# ZnCdO2 (P3m1) and its density: a scan of biaxial strain in the (0001) plane

This entry records a search for the biaxial strain in the (0001) plane that brings the density of ZnCdO2 (P3m1) to 6.112 g/cm³, with a tolerance of 0.010 g/cm³. Each run uses PBEsol in VASP. Runs can be carried out at 0, +1.5, +3 and +4.5 %, and nowhere in between.

At 0 %, the first calculation gives 6.242 g/cm³.

At this stage the result is too high. It is known that stretching a crystal usually lowers its density, so the search moved to +3 %, which gave 6.086 g/cm³.

The results at 0 % and +3 % bracket the target. A run at +1.5 %, which lies between them, gives 6.156 g/cm³.

Neither +1.5 % nor +3 % gives a result within the tolerance, although the target, 6.112 g/cm³, lies between them. The closer of the pair is +3 %, at 6.086 g/cm³. Interpolating linearly between them gives an estimate of about +2.4 %.